We want the thickness of a film with (11-20) faces at which TiSiN2 (R-3m) has a work function of 4.46 eV, within 0.01 eV. The calculations for this are done with LDA in VASP. Keep in mind that the structures were first relaxed with PBE, and only then were the values calculated with another method. One practical point before we go on: calculations can be done only at 4.2, 5.6, 6.9 and 8.3 Å.

We start at 5.6 Å and get 4.38 eV.

That is too low, and one run alone does not tell us which way to go, so we make a second run at 8.3 Å. It gives 4.46 eV.

We have hit the target of 4.46 eV closely enough, so no more runs are needed. In total the search took two runs.